The goal is a density of 3.724 g/cm³ for LiZnB2 (P-6m2), within 0.010 g/cm³. We look for the pressure that gives it. The runs use PBE in CP2K. The catch is that runs exist for 0, 2, 4 and 6 GPa and for nothing in between.

Start with 4 GPa. The value comes out at 3.875 g/cm³.

The value came out too high. What we know is that pressure raises the density. So 0 GPa is the sensible next step. It gives 3.726 g/cm³.

That is close enough to the target. The search took two runs.